### Screening crystals of four elements for a target formation energy

We search 13 crystals of four elements for a crystal whose formation energy is −0.39 eV/atom to within 0.08 eV/atom. Each candidate is calculated separately with PBE, using VASP. From earlier calculations we already know the mean nearest-neighbour distance of every candidate, as the following table shows.

| candidate | mean nearest-neighbour distance (Å) |
|---|---|
| Hf3Nb5C2N6 (Amm2) | 2.21 |
| PdPtIr2Si4 (Pm) | 2.42 |
| AlIn4AsP4 (Cm) | 2.51 |
| LiGaTeS (P3m1) | 2.66 |
| Li2MnMo3O8 (P6_3mc) | 1.95 |
| ZrHfCd2O6 (P4/mmm) | 2.22 |
| CaZnCd2O4 (Cm) | 2.10 |
| BaGaNi2Si (I4mm) | 2.54 |
| ZnAl2P2I2 (C2) | 2.44 |
| MnFePdPt (P4mm) | 2.66 |
| GaSb2AsP2 (Imm2) | 2.58 |
| Zr4V4ReW3 (C2/m) | 2.78 |
| LaScAl2O6 (P-3m1) | 1.95 |

Among crystals of four elements, a larger mean nearest-neighbour distance has mostly gone with a higher formation energy in earlier results. This guides which candidate to try next. The search begins with PdPtIr2Si4, for which the formation energy is −0.69 eV/atom. The result lies below the target, so we pick BaGaNi2Si, whose mean nearest-neighbour distance of 2.54 Å is larger. Its result is −0.43 eV/atom. The result is within the tolerance, so this is the crystal we were looking for.